# Matching a target formation energy across crystals of space group P-3m1

The goal is a formation energy of -0.36 eV/atom, within 0.09 eV/atom, among 15 crystals of space group P-3m1. We calculate candidates one by one with PBE in SIESTA.

The table lists the mean atomic mass of each candidate, which is already known.

| candidate | mean atomic mass (u) |
|---|---|
| K2PtF6 | 43 |
| Rb2PtF6 | 53 |
| Ba2GeTe3 | 122 |
| TaMo3N4 | 66 |
| ZnPtGe2 | 101 |
| NiPd | 83 |
| LiTiS2 | 30 |
| Cu2GePbO4 | 59 |
| CuAuGe2 | 101 |
| NbAl | 60 |
| La3ScIn2 | 115 |
| Cs2PtF6 | 64 |
| Ta2Nb | 152 |
| Ta2VC3 | 75 |
| Lu2ScTl9 | 186 |

Among crystals of space group P-3m1, a higher mean atomic mass mostly goes with a higher formation energy, according to earlier results. This guides which candidate we try.

For Ta2Nb, the first candidate, we get 0.00 eV/atom. This is too high, so we move to a crystal with a lower mean atomic mass: La3ScIn2, with 115 u. It gives -0.32 eV/atom. This is the crystal we look for, and no further candidates are needed.